## A search among crystals of space group C2/m that contain oxygen for a given shear modulus

We look among 14 crystals of space group C2/m that contain oxygen for one with a shear modulus of 44.8 GPa, within 3.0 GPa. The shear modulus is calculated for one candidate at a time, with PET-OMAD-S in UPET 0.3.1. Earlier calculations give the volume per atom of each candidate:

```
candidate   volume per atom (Å³)
TiO2                        11.8
GaIn2Cu3O6                  12.7
AlCu3Rh2O6                  11.0
Co2PtSnO4                   10.8
In2Si2O7                    12.1
CoHgPd2O4                   12.8
La4SeSO4                    20.0
Ba2Nb2O7                    20.1
Sr2Nb2O7                    17.6
Ru3WO8                      10.6
NaLi3Cr2O8                  11.5
NaLi2Rh3O6                   9.9
AlCo2CuO4                    9.8
Ca2Nb2O7                    15.8
```

For crystals of space group C2/m that contain oxygen, volume per atom and shear modulus mostly move in opposite directions in earlier results. A larger volume per atom therefore suggests a lower shear modulus.

A first calculation, for In2Si2O7, gives 61.2 GPa. Too high, so a crystal with a larger volume per atom is tried: CoHgPd2O4, at 12.8 Å³, which gives 43.5 GPa. This crystal matches the target of 44.8 GPa. No further candidates are needed.